### Finding the biaxial strain in the (001) plane that gives SnSiO4 (Cmmm) the wanted minimum optical phonon frequency

At which biaxial strain in the (001) plane does the minimum optical phonon frequency of SnSiO4 (Cmmm) reach 154.43 cm⁻¹, within 1.00 cm⁻¹? We answer this with PET-OMAD-S calculations in UPET. The workflow accepts only 0, +0.8, +1.6 and +2.4 % as settings, so the answer has to come from this list.

The first run, at 0 %, gives 136.32 cm⁻¹.
We begin at the edge of the range and get a value that is too low. This leaves one direction open, so we continue with +1.6 % and obtain 154.28 cm⁻¹.
This meets the target of 154.43 cm⁻¹ within the tolerance, which ends the search after two runs.